Task: find the thickness of a film with (110) faces at which TiRu (CsCl type) has a density of states near the Fermi level of 0.775 states/eV per atom (tolerance 0.007 states/eV per atom). Method: LDA, in SIESTA. Before these calculations, the structures had been relaxed with r2SCAN. Only the settings 6.5, 8.6, 10.8 and 12.9 Å are available for calculation.

First run, at 10.8 Å: 0.696 states/eV per atom. Below the target, with no direction known from a single run. Run 2, at 12.9 Å: 0.633 states/eV per atom. Since the last step went the wrong way, the next run is on the other side, at 6.5 Å. Result: 0.774 states/eV per atom. This is within the tolerance, and the search ends.